## Setting the mean nearest-neighbour distance of Ba2HfTiO6 (Pmm2) by biaxial strain in the (001) plane

At what biaxial strain in the (001) plane does the mean nearest-neighbour distance of Ba2HfTiO6 (Pmm2) reach 2.156 Å, within 0.001 Å? Calculations with r2SCAN in the unnamed code answer this. The available settings are 0, +0.8, +1.6 and +2.4 %. No others can be computed.

The first run, at +1.6 %, gives 2.151 Å. So far the result is too low. We know that stretching a crystal usually moves its atoms apart. That points to +2.4 %, which gives 2.156 Å. This is within the tolerance. The search ends.